# Screening crystals that contain nitrogen by bulk modulus

This search goes through 13 crystals that contain nitrogen for a bulk modulus of 48 GPa, within 6 GPa. PET-MAD-S 1.6 calculations in UPET treat one candidate at a time.

Earlier calculations give the formation energy of each candidate:

| candidate | structure | formation energy (eV/atom) |
|---|---|---|
| AlIn2As2N | I-4m2 | -0.2435 |
| ZrHf5C2N4 | C2/m | -1.7093 |
| TiAl3N4 | P-43m | -1.5239 |
| HfGe5N8 | I-4 | -0.3476 |
| Li2Pt3SN8 | R-3m | 0.6591 |
| Pb2IN | R-3m | 0.0305 |
| AlIn2As2N | Imm2 | -0.2886 |
| Al2Ga3InN6 | Cm | -0.8649 |
| Zr2HfNbN4 | P-6m2 | -1.8054 |
| YGa4N5 | R-3m | -0.4677 |
| Sc3Al2InN6 | Cm | -1.4990 |
| YAlGa2N4 | Pm | -1.0471 |
| CaScAgN2 | R3m | -0.6777 |

In earlier results for crystals that contain nitrogen, formation energy and bulk modulus mostly move in opposite directions. A candidate with a higher formation energy is therefore expected to have a lower bulk modulus.

1. AlIn2As2N (I-4m2) comes first. Its bulk modulus is 79 GPa.
2. The result exceeds the target, so a crystal with a higher formation energy follows. Pb2IN, with 0.0305 eV/atom, gives 52 GPa.

That matches 48 GPa within the tolerance. The search stops after two runs.